Finding a target mean nearest-neighbour distance among crystals of space group Pmm2

We search 8 crystals of space group Pmm2 for a mean nearest-neighbour distance of 2.93 Å within 0.02 Å, running PET-OMAD-S in UPET 0.3.1 for one candidate after another. Known values of the mean atomic mass for the candidates:

| candidate | mean atomic mass (u) |
|---|---|
| InCuTeO | 80.49 |
| Al2InBP4 | 37.94 |
| Hf3TiO8 | 59.28 |
| AlIn3Sb2N2 | 80.37 |
| TaNbSiGe | 93.64 |
| SnPbTeS | 121.39 |
| MgCdSeS | 61.94 |
| Al3Ga3Sb5N | 76.08 |

In earlier results for crystals of space group Pmm2, the mean nearest-neighbour distance is mostly larger where the mean atomic mass is higher. The search relies on this within these crystals.

1. For MgCdSeS, the first candidate, the calculated mean nearest-neighbour distance is 2.50 Å.
2. The value falls short. TaNbSiGe, with a higher mean atomic mass of 93.64 u, is tried next and gives 2.63 Å.
3. The result is below the target. We move to a higher mean atomic mass and try SnPbTeS (121.39 u), which gives 2.93 Å.

This crystal matches the target of 2.93 Å, and the search ends after three runs.